The question is at which biaxial strain in the (0001) plane the mean nearest-neighbour distance of Co3NiSi8 (R-3m) reaches 2.3055 Å, within 0.0009 Å. I answered it with PBE calculations in VASP. We can only run the calculations at 0, +1, +2 and +3 %.

Starting at +3 % gives 2.3145 Å.

The value so far is too high. Since stretching a crystal usually moves its atoms apart, the next run was +2 %, which gave 2.3106 Å.

Drawing a straight line through the last two results puts the target near +0.7 %. I ran the nearest setting, +1 %, and got 2.3074 Å.

A straight line through the last two runs reaches the target at about +0.4 %. The nearest available setting is 0 %, which gives 2.3027 Å.

There is no setting that meets 2.3055 Å within the tolerance. The results for the neighbouring settings 0 % and +1 % lie on either side of it, and neither is close enough. +1 % is the closer one, at 2.3074 Å. Joining the two results with a straight line gives about +0.6 % for the target.

For reference, the full list of runs, oldest first:

| strain (%) | mean nearest-neighbour distance (Å) |
|---|---|
| 3 | 2.3145 |
| 2 | 2.3106 |
| 1 | 2.3074 |
| 0 | 2.3027 |